## Searching crystals that contain lead for a wanted formation energy

Question: which of 14 crystals that contain lead reaches a formation energy of -0.96 eV/atom, to within 0.10 eV/atom? Candidates are run one after another with PBEsol in VASP 6.6.1. Earlier calculations have already provided the volume per atom for all candidates. They are:

```
candidate   structure  volume per atom (Å³)
Ge2SnPb3         P3m1                  33.5
InPbO2         P4/mmm                  16.1
BaPb3            R-3m                  32.4
Ba2ZrPbO6      P4/mmm                  15.2
PbS2           I4/mcm                  22.9
Mg3PbSe4        P-43m                  29.1
Ge5Pb            P2_1                  22.6
ZrHfPb2Se6         Cm                  31.2
TaFePb4O8        Cmmm                  14.3
ZrHf2Pb3O9         Cm                  14.2
Pb4TeSe3         Cmmm                  29.6
Pb2TeSe          C2/m                  30.8
HfZn2PbO6          R3                  11.8
Ge4Sn5PbC2         C2                  24.3
```

Among crystals that contain lead, a larger volume per atom has mostly gone with a higher formation energy in earlier results, and the search uses that as a guide. A first calculation for Ge2SnPb3 gives a formation energy of 0.24 eV/atom. Too high. We move to a smaller volume per atom and try PbS2 (22.9 Å³), which gives -0.34 eV/atom. Since that is too high, we pick Ba2ZrPbO6, whose volume per atom is smaller at 15.2 Å³. Its result is -2.59 eV/atom. The last two results, joined by a straight line, point to a volume per atom near 20.8 Å³. Of the remaining crystals, Ge5Pb fits best (22.6 Å³). Its result is 0.18 eV/atom. The result is above the target, so the next candidate should have a smaller volume per atom. InPbO2, with 16.1 Å³, comes out at -0.91 eV/atom. That matches the target of -0.96 eV/atom, so the search ends here.